## How the pressure changes the band gap of CS2 (Cmce)

Which pressure gives CS2 (Cmce) a band gap of 3.3 eV? We accept any result within 0.1 eV. To find out, we run SOGGA calculations in VASP. The crystal structures were relaxed before these calculations. This was done with another method, HSE06+D3. Keep in mind that only a few settings are available. They are 0, 1.5, 3 and 6 GPa.

First we try 3 GPa. We obtain 2.5 eV. This value is too low. One run does not tell us which way to go. So we make a second run at 6 GPa, which gives 2.0 eV. From the last two runs, a linear estimate gives about -1.8 GPa. The nearest available setting is 0 GPa. It yields 3.3 eV. That is what we wanted. The target of 3.3 eV is reached within the tolerance, and the search ends after three runs.